**Searching films with (11-20) faces for a target band gap**

Target: a band gap of 0.868 eV, within 0.100 eV. Candidates: 11 films with (11-20) faces. Method: r2SCAN+D3(BJ)-ATM in the unnamed code, one crystal per run.

Previous calculations provide the mean nearest-neighbour distance for every candidate:

| candidate | crystal structure | film | mean nearest-neighbour distance (Å) |
|---|---|---|---|
| GaIn4P5(11-20) | R3m | 6.1 Å | 2.469 |
| MgSnO3(11-20) | R-3 | 10.7 Å | 2.006 |
| MgZn2O3(11-20) | P3m1 | 9.8 Å | 1.918 |
| GaInF6(11-20) | R-3 | 12.9 Å | 1.888 |
| Ga2SbAs(11-20) | P3m1 | 4.2 Å | 2.444 |
| Ga2SbP(11-20) | R3m | 4.1 Å | 2.371 |
| KSrCO3F(11-20) | P-6m2 | 5.2 Å | 1.821 |
| LaYO3(11-20) | P-3m1 | 3.8 Å | 2.170 |
| AlGaInP3(11-20) | P3m1 | 5.9 Å | 2.364 |
| InP(11-20) | wurtzite | 8.4 Å | 2.514 |
| AlInSbAs(11-20) | P3m1 | 6.6 Å | 2.535 |

For films with (11-20) faces, previous results indicate that the band gap mostly falls as the mean nearest-neighbour distance rises: a larger mean nearest-neighbour distance tends to mean a smaller band gap. The choice of candidate follows this trend.

Run 1: MgZn2O3(11-20), giving 2.103 eV.

That is above the target, so the next candidate should have a larger mean nearest-neighbour distance: AlGaInP3(11-20), whose mean nearest-neighbour distance is 2.364 Å. It gives 0.893 eV.

This crystal meets the target of 0.868 eV within the tolerance, so it is the one we were looking for, found after two runs.